Finding the share of In replaced by Al that gives In4SbAs2P (Cmmm) the wanted volume per atom

At which share of In replaced by Al does the volume per atom of In4SbAs2P (Cmmm) reach 21.2 Å³, within 0.2 Å³? I ran PBEsol calculations in the unnamed code to find out. For this check, the available settings are 0, 25, 50, 75 and 100 %, so the answer has to come from one of those.

At 100 % the result is 18.7 Å³.

The value from the first run is too low, and that run used the end setting of the range. So the only settings worth trying are on the opposite side. With 75 % the result is 19.8 Å³.

A linear estimate gives about 43 %. The closest available setting is 50 %, with 21.1 Å³.

This one is inside the tolerance, and the search ends with three runs.